The search covers 9 cerium-doped crystals and looks for a change in volume per atom of 5.339 %, allowing 0.200 %. Candidates are calculated singly with r2SCAN, using the unnamed code. Earlier calculations already provide the distance to the site's neighbours for every candidate, and these values are collected in the following table.

```
candidate	crystal structure	defect	mean distance to neighbours (Å)
Ta2O5	C2/c	Ce-doped, cell of 42 atoms	2.235
ZrO2	P2_1/c	Ce-doped, cell of 24 atoms	2.275
Al2O3	Pbcn	Ce-doped, cell of 40 atoms	2.292
HfN	rock salt	Ce-doped, cell of 32 atoms	2.390
W	bcc	Ce-doped, cell of 32 atoms	2.777
Y2O3	Ia-3	Ce-doped, cell of 40 atoms	2.377
TiO2	P4_2/mnm	Ce-doped, cell of 24 atoms	2.208
SrTiO3	cubic perovskite	Ce-doped, cell of 40 atoms	2.126
WSi2	I4/mmm	Ce-doped, cell of 27 atoms	2.758
```

Among cerium-doped crystals, earlier results show that those with a larger distance to the site's neighbours mostly have a smaller change in volume per atom. This guides the choice of the next candidate.

The search starts with Ce-doped W, and the calculation gives 1.203 %. This is too low, so the next candidate should have a smaller distance to the site's neighbours. The choice is Ce-doped Y2O3, whose distance to the site's neighbours is 2.377 Å, and it gives 1.010 %. The result for Ce-doped Y2O3 moved away from the target, against the rule of thumb, which shows that distance to the site's neighbours is not all that matters. The search continues. With the last result too low, Ce-doped SrTiO3 is chosen next for its smaller distance to the site's neighbours of 2.126 Å. Its calculation gives 5.319 %. Since the result lies within the tolerance around the target of 5.339 %, this crystal is the one sought, and the search is complete.